# Screening crystals that contain zinc for a target formation energy

The goal is a formation energy of -1.6085 eV/atom, within 0.0300 eV/atom, among 12 crystals that contain zinc. The candidates are calculated one by one with r2SCAN in VASP. We start from the mean nearest-neighbour distance of each candidate, which earlier calculations provide, as shown in the following table.

| candidate | mean nearest-neighbour distance (Å) |
|---|---|
| Lu2Zn17 (R-3m) | 2.58 |
| ZnSnAsP (R3m) | 2.46 |
| Zn2FeSi (Heusler) | 2.60 |
| Zn2BeS3 (P3m1) | 2.22 |
| ZnS (P6_3mc) | 2.33 |
| Mg2ZnTe3 (P-3m1) | 2.92 |
| ZnBeSe2 (I-42d) | 2.30 |
| MgZnIN (R3m) | 2.39 |
| Zn4TeSe3 (P-43m) | 2.49 |
| MgZn8CdSe10 (P3m1) | 2.47 |
| Zn2SiGeAs4 (Ama2) | 2.38 |
| ZnCO3 (R-3c) | 1.45 |

Earlier results for crystals that contain zinc show that those with a larger mean nearest-neighbour distance mostly have a higher formation energy, and this guides which candidate to try next.

The first candidate is MgZn8CdSe10, and its formation energy comes out as -0.8828 eV/atom.

That is too high, so a crystal with a smaller mean nearest-neighbour distance is next: Zn2BeS3, whose mean nearest-neighbour distance is 2.22 Å. It gives -1.0211 eV/atom.

The target lies below this value. The next crystal should have a smaller mean nearest-neighbour distance, and ZnCO3, at 1.45 Å, is chosen. Its result is -1.5993 eV/atom.

With this result the search is complete, as this crystal is the one we set out to find.